The target was an elastic constant C13 of 26.5 GPa, within 3.0 GPa, among 15 crystals that contain silver. Calculations used PET-OMat-S in UPET, one candidate at a time.

The table below records the formation energy of each candidate, taken from earlier calculations.

\begin{tabular}{lrr}
\hline
candidate & structure & formation energy (eV/atom) \\
\hline
TiCu2Ag & I-4m2 & 0.0450 \\
AgAu2Sn & P4/mmm & -0.0976 \\
AgRhIr2 & P3m1 & 0.1480 \\
In2AgAsSe2 & I-4m2 & -0.3560 \\
CuAgIr & P3m1 & 0.1737 \\
Ag2HgSiTe4 & I-42m & -0.1152 \\
Co2AgIr & P3m1 & 0.2085 \\
CoCu2Ag & R-3m & 0.2013 \\
CuAgSn & I4/mmm & 0.0237 \\
Al2Cu5Ag & R-3m & -0.1190 \\
Ag5Au4 & I4/mmm & -0.0640 \\
NiCuAg4Sn2 & P-4m2 & -0.0009 \\
MnBe3AgAu3 & R3 & -0.0351 \\
Zr3Ag4Ge2 & P-62m & -0.3308 \\
NaLiAg2Se2 & P4mm & -0.6163 \\
\hline
\end{tabular}

Among crystals that contain silver, a higher formation energy had mostly gone with a higher elastic constant C13 in earlier results. The search used this as a guide, within crystals that contain silver only. For Zr3Ag4Ge2, the first candidate, the result was 103.2 GPa. Above target, so the search moved to a lower formation energy: NaLiAg2Se2 (-0.6163 eV/atom) gave 28.6 GPa. With this result inside the tolerance, the crystal was identified and no further candidates were examined. The search used two runs.